We want to find the thickness of a film with (001) faces at which RbReO4 (I4_1/a) has a band gap of 4.198 eV, allowing 0.004 eV either way. Each run is a calculation with AM05 in SIESTA. Runs are available at 6.5, 9.7, 13 and 16.2 Å and at no other settings.

Our starting point is 9.7 Å, which gives 4.237 eV. The value is above the target, but a single run does not show the direction. A second run at 13 Å gives 4.196 eV. That is within the tolerance, and no further runs are needed.